The thickness of a film with (100) faces that brings the band gap of Al2AsP (P-4m2) to 1.0 eV ± 0.1 eV is sought, using HSE06 in VASP 6.6.1. Crystal structures were relaxed beforehand with PBE. Calculations can be set up at 6, 9.9, 13.9 and 17.9 Å and at no other settings.

At 17.9 Å, the result is 1.7 eV. The first run already used a setting at the end of the range, and its value came out too high. That leaves only the settings on one side of it, so the next run uses 13.9 Å. It gives 1.6 eV. The last step went the right way but not far enough. The next run, at 9.9 Å, gives 1.5 eV. The step moved toward the target but fell short, so 6 Å is next: 1.0 eV. That meets the target within the tolerance. The search stops here after four runs.